## Which of the crystals of space group C2/c has the wanted band gap

Among 9 crystals of space group C2/c, I looked for one with a band gap of 4.66 eV, within 0.10 eV. I calculated the band gap with r2SCAN+rVV10 in VASP 6.6.1, one candidate at a time. I took the crystal structures as relaxed with PBE and did not relax them again.

The mean atomic mass of each candidate was already known. I list it below.

```
candidate  mean atomic mass (u)
Li6Hf2O7                   34.0
KSbS2                      56.2
Li6Hf2Se7                  63.4
Cd2P3Cl                    58.9
NaAlSi2O6                  20.2
Sc3AlInN5                  34.7
Li6Hf2S7                   41.5
Zr2TiSnS8                  50.5
NaGaSi2O6                  24.5
```

The choice of candidates follows earlier results for crystals of space group C2/c: there, those whose mean atomic mass is higher mostly have a band gap that is smaller. I calculated NaGaSi2O6 first. The result was 4.85 eV. To bring the value down, I turned to a crystal with a higher mean atomic mass. That was Li6Hf2O7, at 34.0 u, which gave 4.66 eV. This crystal is the one I was looking for, so the search ends here.